Which of these 8 crystals that contain carbon has a minimum direct gap of 4.690 eV, within 0.200 eV? The minimum direct gap is calculated with LDA in CP2K 2026.2, one candidate at a time. Before these calculations, all structures had been relaxed with r2SCAN.

We already have the mean atomic mass for all candidates, as shown here:

| candidate | mean atomic mass (u) |
|---|---|
| CaCO3 (P321) | 20.02 |
| Si8Ge7C (C2) | 46.57 |
| RbZnCO3F (P-6m2) | 32.84 |
| ZrSiC2 (P6_3mc) | 35.83 |
| Si6SnC7 (R3m) | 26.52 |
| KCSN (Pbcm) | 24.29 |
| CsCSN (Pnma) | 47.75 |
| KCdCO3F (P-6m2) | 32.93 |

Among crystals that contain carbon, a higher mean atomic mass has mostly gone with a smaller minimum direct gap in earlier results, and the search uses that as a guide.

A first calculation for ZrSiC2 gives a minimum direct gap of 0.813 eV.

That is too low, so next comes a crystal with a lower mean atomic mass: CaCO3, at 20.02 u. It gives 5.179 eV.

Going by a linear estimate through the last two results, the target needs a mean atomic mass of about 21.79 u. Next is KCSN, closest at 24.29 u, which gives 4.136 eV.

After three runs, the search ends without a match. Going by the results so far and the rule behind the search, the crystal we want should have a mean atomic mass between 20.02 u and 24.29 u, but none of the untried candidates falls in that range. The nearest result was CaCO3's, at 5.179 eV.